The question is which of 10 crystals that contain zinc has a Debye temperature of 594.7 K, within 10.0 K. The Debye temperature is calculated one candidate at a time with MACE-MPA-0+D3(BJ) in MACE.

Earlier calculations give the volume per atom for every candidate. The following table lists them.

```json
[
  {"candidate": "Mg2Zn3O5 (Imm2)", "volume per atom (Å³)": 12.049},
  {"candidate": "ZnSnAsP (Cc)", "volume per atom (Å³)": 23.847},
  {"candidate": "Zn3Cd2HgS6 (Pm)", "volume per atom (Å³)": 22.309},
  {"candidate": "ScZn3InO6 (R3m)", "volume per atom (Å³)": 12.733},
  {"candidate": "Mg4ZnCdO6 (Cm)", "volume per atom (Å³)": 12.576},
  {"candidate": "Zn4CdHgS6 (Pm)", "volume per atom (Å³)": 21.380},
  {"candidate": "Mg2Zn5CdO8 (Pm)", "volume per atom (Å³)": 12.571},
  {"candidate": "Zn3Te2S (Cmc2_1)", "volume per atom (Å³)": 25.063},
  {"candidate": "Na2ZnSnO4 (P-1)", "volume per atom (Å³)": 11.582},
  {"candidate": "ZnAl6SiN8 (Pm)", "volume per atom (Å³)": 10.453}
]
```

Earlier results for crystals that contain zinc show that those with a larger volume per atom mostly have a lower Debye temperature. This trend guides the choice of candidates.

1. Candidate one is Zn3Te2S. Its calculated Debye temperature is 226.1 K.
2. Too low, so we move to a smaller volume per atom. The candidate is Mg4ZnCdO6, at 12.576 Å³. The calculation yields 437.6 K.
3. The target is higher than this result. A candidate with a smaller volume per atom is therefore chosen. ZnAl6SiN8, at 10.453 Å³, gives 826.7 K.
4. From a linear estimate through the last two points, the target lies at a volume per atom of about 11.719 Å³. Na2ZnSnO4, at 11.582 Å³, comes closest and returns 492.8 K.

The search ends here without a match. The results so far and the search rule place the wanted crystal at a volume per atom between 10.453 Å³ and 11.582 Å³. None of the untried candidates has a volume per atom in that range. The closest result was that of Na2ZnSnO4, at 492.8 K.